## Finding the biaxial strain in the (001) plane that gives Si3Ge3Sn4 (Imm2) a set density

Target: a density of 5.156 g/cm³ for Si3Ge3Sn4 (Imm2), within 0.010 g/cm³. Calculations with PBEsol in VASP 6.6.1 search over biaxial strain in the (001) plane. Available settings for runs: -4.5, -3, -1.5 and 0 %, and none in between.

The first run, at 0 %, gives 4.911 g/cm³. So far the result is too low, and stretching a crystal usually lowers its density. The search therefore moves to -3 %: 5.075 g/cm³. A straight line through the last two runs reaches the target at about -4.5 %. The nearest available setting, -4.5 %, gives 5.150 g/cm³. That meets the target of 5.156 g/cm³ within tolerance. The search stops here, after three runs.